At which biaxial strain in the (010) plane does the volume per atom of Fe2CoNi (Pmma) reach 10.90 Å³, within 0.01 Å³? Calculations with PBEsol in VASP answer this. Only the settings 0, +1, +2 and +3 % are available for a run, and the search stays within them.

The search begins at 0 %, which gives 10.73 Å³. So far the value is too low. We know that stretching a crystal usually gives it more volume. This points to +2 % as the next setting, and it yields 10.86 Å³.

A straight line through the last two runs reaches the target at about +2.6 %. The nearest available setting is +3 %, and it gives 10.90 Å³. This lies within the tolerance, so the search stops after three runs.